Debye temperature across crystals of space group R3m and the search for a target value

We want to find, among 13 crystals of space group R3m, one with a Debye temperature of 238.06 K, give or take 10.00 K. I calculate the Debye temperature with PET-MAD-S 1.6 in UPET 0.3.1 for one candidate after the other.

For reference, these are the mean nearest-neighbour distances of the candidates, known from earlier calculations:

```
candidate     mean nearest-neighbour distance (Å)
Re3MoTe4S4                                  2.492
Al7As5P2                                    2.421
Be4CdSe2S3                                  2.164
Al3Ga4InSb8                                 2.673
Cu3AgGe4P4S4                                2.235
ZnCd3Te3Se                                  2.691
HgZnTe2                                     2.696
NbRe3Te4S4                                  2.495
CdGeN2                                      1.924
ZrNb3WC5                                    2.231
RbK3ZnP2                                    2.862
HfMoSiC                                     2.289
GaIn6As5N2                                  2.398
```

What helps here is that, for crystals of space group R3m, earlier results show a larger mean nearest-neighbour distance mostly going with a lower Debye temperature. I picked candidates on that basis.

First came GaIn6As5N2. Its Debye temperature came out at 260.98 K.

The result lies above the target. The next candidate was Al7As5P2, with a larger mean nearest-neighbour distance of 2.421 Å, and it gave 415.38 K.

The result for Al7As5P2 did not follow the rule of thumb and moved away from the target. The mean nearest-neighbour distance is clearly not the only thing that matters, so I kept going. Since the result is above the target, I moved to a larger mean nearest-neighbour distance and took HgZnTe2 (2.696 Å), which gave 168.95 K.

Drawing a straight line through the last two results, the target should lie near a mean nearest-neighbour distance of 2.619 Å. The closest remaining candidate is Al3Ga4InSb8 (2.673 Å), which gave 243.01 K.

Since that is close enough to 238.06 K, this crystal is the one the search was meant to find, and the search ends after four runs.